Calculations with MACE-MPA-0 in MACE were used to determine at which share of Ti replaced by Zr the lattice parameter c of TiO2 (I4_1/amd) came to 10.758 Å, within 0.050 Å. Runs were possible at 0, 25, 50, 75 and 100 % and at no intermediate or further settings.

At 75 %, the first run gave 10.592 Å.

The value lay below the target, but one run did not indicate the direction of change. A second run at 25 % gave 10.072 Å.

A linear estimate from the last two runs put the target at about 91 %, so the next run was made at the nearest available setting, 100 %. It gave 10.793 Å.

This met the target within the tolerance, which concluded the search.